### Dependence of the in-plane stress of MgZnO2 (Cm) on biaxial strain in the (001) plane

This search addresses the biaxial strain in the (001) plane at which MgZnO2 (Cm) attains an in-plane stress of 1.7 GPa (tolerance 0.3 GPa), using VASP 6.6.1 at the r2SCAN level. The accessible settings were limited to -1.6, -0.8, +0.8 and +1.6 %, and no intermediate values were considered.

A value of −1.5 GPa results from the initial calculation at −0.8 %.

The current value was too low. Given that more stretching needs more tensile stress, a run at +1.6 % was carried out, and 3.0 GPa was found.

A linear estimate from the last two runs places the target near +0.91 %, so the closest available setting, +0.8 %, is used next and yields 1.5 GPa.

With this value, the target of 1.7 GPa is reached within the tolerance after three runs, and the search was stopped.

The runs are summarized below in chronological order.

```json
[
  {"strain (%)": -0.8, "in-plane stress (GPa)": -1.5},
  {"strain (%)": 1.6, "in-plane stress (GPa)": 3.0},
  {"strain (%)": 0.8, "in-plane stress (GPa)": 1.5}
]
```